## Finding the right Young's modulus among crystals that contain carbon

To find which of 12 crystals that contain carbon reached a Young's modulus of 370 GPa, within 9 GPa, candidates were calculated singly with PET-MAD-S 1.6 in UPET. Earlier calculations had already given the volume per atom of each candidate, as listed below.

| candidate | volume per atom (Å³) |
|---|---|
| Si6GeC3 (R3m) | 13.93 |
| Zr3Hf3C4N2 (P321) | 12.46 |
| NbW3CN3 (P3m1) | 10.47 |
| NbWAsC (Pmma) | 14.18 |
| Ti3Ta2NbC6 (P3m1) | 10.69 |
| TaV3C4 (Pm-3m) | 9.63 |
| Sc3PbC (Pm-3m) | 18.81 |
| TiNbGeC (R3m) | 13.87 |
| V4SiC3 (P6_3/mmc) | 10.10 |
| Si8GeSnC10 (P1) | 11.02 |
| Hf3TiAl2C2 (P3m1) | 15.76 |
| Hf2Nb2VC5 (R3m) | 11.27 |

Among crystals that contain carbon, a larger volume per atom had mostly gone together with a lower Young's modulus in earlier results. The search made use of this.

1. First came NbW3CN3, and its Young's modulus turned out to be 360 GPa.
2. The result fell short, so a crystal with a smaller volume per atom came next. V4SiC3, at 10.10 Å³, gave 364 GPa.

With that result, the search had found its crystal after two runs.